The strain along [110] under uniaxial stress at which TiSnPb2O6 (Fm-3m) reaches a target density

At which strain along [110] under uniaxial stress does the density of TiSnPb2O6 (Fm-3m) come to 8.490 g/cm³? We accept results within 0.006 g/cm³. The calculations use PBE in VASP. Only the following settings are possible for the runs: -2, -1, 0, +1 and +2 %.

We begin with a run at 0 %. It gives 8.478 g/cm³. The value so far is too low. We know that stretching a crystal usually lowers its density. So the next run used -2 %. It gave 8.520 g/cm³. The last two runs give a linear estimate of about -0.6 %. The nearest available setting is -1 %. It gives 8.494 g/cm³. This result is within the tolerance. The search took three runs in total.